For GaInSeS (P3m1), we search for the number of layers at which the electron affinity equals 4.763 eV within 0.010 eV. All runs use PBE+D3(BJ) in VASP. The set of possible settings consists of 1, 2, 3 and 4 layers and nothing in between.

The first run, at 1 layer, gives 4.483 eV.

The run at the extreme setting returns a value below the target. This leaves settings on one side only, and the next candidate there is 3 layers. It yields 4.724 eV.

The value approaches the target without reaching it, so we run at 4 layers. The result is 4.761 eV.

The result meets the target 4.763 eV within the tolerance, and we stop here after three runs.